At which pressure does the volume per atom of Hf3GeO8 (Pmm2) come to 9.97 Å³, within 0.03 Å³? Calculations with PET-OMAD-S+D3(BJ), run in UPET, are used to answer this. Only the settings 0, 3, 6 and 12 GPa can be used for runs.

The first run is made at 0 GPa. Result: 10.58 Å³.

The value so far is too high. Since pressure lowers the volume per atom, 3 GPa was run next. It gave 10.41 Å³.

A linear estimate from the last two runs puts the target near 10.8 GPa. The closest setting available is 12 GPa, which gives 9.99 Å³.

The target of 9.97 Å³ is met within the tolerance. The search is complete after three runs.